# Searching crystals that contain zinc for a target effective electron mass

Among 10 crystals that contain zinc, we want the one whose effective electron mass lies within 0.010 mₑ of 0.142 mₑ. We calculate the effective electron mass for one candidate at a time with r2SCAN, using the unnamed plane-wave code.

The table below lists the band gap of each candidate, taken from earlier calculations.

```
candidate    structure  band gap (eV)
MgZn3Te2Se2         C2           1.99
ZnCd3Te2Se2       Fmm2           0.99
MgZn5Te5S         P3m1           1.07
ZnAlInO4          Imma           2.80
ZnCO3             R-3c           4.41
ZnCdGeS4          Imma           0.36
MgZn3Se4            Cc           2.16
MgZn7O8           Amm2           1.40
ZnCd4Te5          Imm2           1.22
Mg4Zn3O7          R-3m           2.67
```

Earlier results for crystals that contain zinc show that those with a larger band gap mostly have a larger effective electron mass. We use this to guide the choice of the next candidate.

First up is ZnAlInO4, with a calculated effective electron mass of 0.282 mₑ. To bring the value down toward the target, we try a smaller band gap. MgZn3Te2Se2, at 1.99 eV, gives 0.140 mₑ. That result is within the tolerance, so this crystal is the one sought.